Search among crystals that contain sulfur for a target minimum direct gap

Calculations with PBEsol in GPAW are run on 16 crystals that contain sulfur, one after the other, until one has a minimum direct gap of 0.44 eV within 0.09 eV. Relaxation of the structures was done earlier with r2SCAN, not with the method used here. For each candidate, the mean atomic mass is known in advance. The values are:

| candidate | structure | mean atomic mass (u) |
|---|---|---|
| ZnS | NiAs type | 48.7 |
| FeS2 | Pnnm | 40.0 |
| MgAu2SiSe3S | Cm | 89.4 |
| Zn3BeS4 | P3m1 | 41.7 |
| TeSO6 | R-3 | 32.0 |
| InTlS2 | I4/mcm | 95.8 |
| HfSnS3O | Cm | 68.2 |
| Ag3AsS4 | I-42m | 65.8 |
| Ga2TeS2 | I4_1md | 66.2 |
| CuBSeS | P-4 | 46.3 |
| BeCd3S4 | I-42m | 59.3 |
| ZnCd2HgS4 | P3m1 | 77.4 |
| Cd2HgSeS2 | Imm2 | 94.8 |
| Pb3Se2S | Immm | 135.3 |
| HfTiSi2S8 | I-4m2 | 44.9 |
| PbSO3 | P2_1/m | 57.5 |

Among crystals that contain sulfur, earlier results link a higher mean atomic mass to a smaller minimum direct gap in most cases. We use this to choose.

A first calculation on ZnS gives 1.58 eV. The result exceeds the target. We move to MgAu2SiSe3S, with a higher mean atomic mass of 89.4 u, and get 0.51 eV. This meets the target of 0.44 eV. The search ends here.